Finding the right pressure for a chosen mean nearest-neighbour distance in Sn2CO2 (I-4m2)

The question here is which pressure brings the mean nearest-neighbour distance of Sn2CO2 (I-4m2) to 2.0343 Å, within 0.0007 Å. We answer it with PBEsol calculations in GPAW 26.7.0. Runs are possible at 0, 1.5, 3 and 6 GPa, and at no other settings.

The search opens at 3 GPa, with a result of 2.0262 Å.

With the current value too low, we can use a simple physical fact. Pressure usually brings the atoms closer together. Following this, the search moves to 0 GPa and obtains 2.0338 Å. This meets the target of 2.0343 Å within the tolerance, so no further runs are needed. In all, the search took two runs.